### Search over biaxial strain in the (001) plane for a target volume per atom of Sr2ZrHfO6 (I4/m)

The aim is to find the biaxial strain in the (001) plane at which Sr2ZrHfO6 (I4/m) has a volume per atom of 13.431 Å³ to within 0.020 Å³. Each run is a PBEsol calculation in VASP. Only -0.8, 0, +0.8 and +1.6 % can be used as settings for the runs.

We start at 0 % and obtain 13.591 Å³. Because stretching a crystal usually gives it more volume, a value that is too high points to −0.8 % as the next setting. That run gives 13.430 Å³. This meets the target: at −0.8 % the value is 13.430 Å³, after two runs. Exactly 13.431 Å³ would lie at about −0.795 %, interpolated between the runs.